Take CdS (zinc blende). We change its strain along [110] under uniaxial stress until the band gap is 0.932 eV, within 0.006 eV. The calculations are PBEsol, done in the unnamed code. Nothing between the listed points is computed. The available settings are 0, +1, +2 and +3 %.

At 0 %, the first run gives 1.012 eV.

With the extreme setting yielding an excessive value in the first run, the remaining candidates all lie on a single side. The subsequent calculation at +1 % returns 0.980 eV.

That step went the right way, but not far enough. So we go further, to +2 %. It gives 0.949 eV.

From a straight line through the last two runs, the target sits at roughly +2.5 %. Running at +3 %, the closest option, gives 0.919 eV.

The target 0.932 eV is between two neighbouring settings, +2 % and +3 %. Each result is outside the tolerance. The closer of the two is +3 %, which gives 0.919 eV. If we connect the two results with a straight line, it reaches the target at about +2.6 %.